**Determination of the share of F replaced by Cl that yields a prescribed mean nearest-neighbour distance in BaF2 (Pnma)**

At which share of F replaced by Cl does the mean nearest-neighbour distance of BaF2 (Pnma) come to 2.68 Å, within 0.02 Å? This is determined below with PBEsol in the unnamed plane-wave code. The settings considered here are restricted to 0, 37.5, 62.5, 75 and 100 %.

A first calculation at 0 % gives 2.61 Å.

The first calculation used the setting at one end of the range and gave a value below the target. The search was accordingly restricted to the remaining side, where 62.5 % yielded 2.79 Å.

A straight line through the last two runs reaches the target at about 24 %. The nearest available setting, 37.5 %, gives 2.68 Å.

The target is thus reached within the tolerance, and the search was completed after three runs.